# Crystals that contain titanium: selection by formation energy

This search looks for a crystal among 15 crystals that contain titanium whose formation energy comes to -2.853 eV/atom, to within 0.100 eV/atom. Each is calculated in turn with rVV10 in VASP. For each candidate, mean nearest-neighbour distance is already known from earlier calculations:

| candidate | structure | mean nearest-neighbour distance (Å) |
|---|---|---|
| Ti2SiGeO8 | I-4m2 | 1.75 |
| TiSnSe4 | P2/m | 2.64 |
| Ti2TaSi4Ge2 | C222 | 2.59 |
| TiGaS2Br2 | Pmm2 | 2.53 |
| Ti3Cu | Pm-3n | 2.58 |
| Ti2MoSi4Ge2 | C222 | 2.57 |
| TiCrI6 | R3 | 2.79 |
| BaTiO3 | cubic perovskite | 2.19 |
| TiCoSi | Pnma | 2.40 |
| Ca2TiSnO6 | P4mm | 2.03 |
| TiGaCl6 | R3 | 2.42 |
| TiPBr | P3m1 | 2.52 |
| TiMoTe4 | P-6m2 | 2.79 |
| Ti4AlGeC2 | P-6m2 | 2.30 |
| TiSi2O6 | C2 | 1.66 |

Earlier results on crystals that contain titanium show a trend: where mean nearest-neighbour distance is larger, formation energy is mostly higher. Candidates are chosen with this in mind.

Starting point TiMoTe4, result -0.340 eV/atom.

Result too high. Next candidate Ca2TiSnO6, mean nearest-neighbour distance 2.03 Å, smaller than before. Result -2.807 eV/atom.

The result is close enough to -2.853 eV/atom, so this crystal is the one. Search finished.